This search goes through 11 crystals that contain indium to find one with a Young's modulus of 79.1 GPa, within 3.0 GPa. The Young's modulus is calculated for one candidate at a time, using PET-OMAD-S in UPET.

For each candidate, the formation energy is already known from earlier calculations:

| candidate | structure | formation energy (eV/atom) |
|---|---|---|
| ScInPd2 | Heusler | −0.8570 |
| In2CdSe4 | I-4 | −0.5357 |
| YInN2 | C2/m | −0.8473 |
| In4Cu3Au | P2/m | −0.0291 |
| CuInS2 | P-4m2 | −0.5085 |
| In3BSb2As2 | Amm2 | 0.1441 |
| ScIn5N6 | Cm | −0.3039 |
| In4AsP3 | Cm | −0.1998 |
| AlGa2In2Sb5 | C222 | −0.0914 |
| In2B2SbP3 | Cmm2 | 0.1386 |
| Ga4In2As3P3 | Cm | −0.2812 |

To choose among the candidates, we lean on earlier results for crystals that contain indium. In those, a higher formation energy mostly came with a lower Young's modulus. The first candidate is YInN2, and its Young's modulus comes out as 236.2 GPa. That is too high. The next candidate, In2B2SbP3, has a higher formation energy (0.1386 eV/atom) and gives 52.5 GPa. From the last two results, a straight line suggests a formation energy of about −0.0042 eV/atom. Among the remaining crystals, In4Cu3Au with −0.0291 eV/atom is closest. It gives 37.7 GPa. In4Cu3Au does not follow the rule of thumb: its result moved away from the target. So the formation energy is not everything, and we continue. To bring the value up, we choose a crystal with a lower formation energy, namely Ga4In2As3P3 (−0.2812 eV/atom). The result is 89.4 GPa. A linear estimate based on the last two results lands at a formation energy of about −0.2310 eV/atom. The nearest remaining candidate, In4AsP3 (−0.1998 eV/atom), gives 77.2 GPa. This is close enough to the target of 79.1 GPa, so the search ends with this crystal after five runs.